We seek the pressure at which the lattice parameter c of Ti2AlMoC2 (P6_3mc) reaches 18.25 Å within 0.01 Å, using calculations with PET-OMAD-S in UPET 0.3.1. Runs exist for 0, 2.5, 5 and 7.5 GPa and for no other setting.

At 0 GPa, the first run yields 18.41 Å. 2.5 GPa is chosen next because the value is too high and pressure usually shortens the lattice parameters. It gives 18.33 Å. A linear estimate from the last two runs puts the target at about 5.0 GPa. The nearest setting available is 5 GPa, which gives 18.25 Å. This is within tolerance of the target, and the search ends.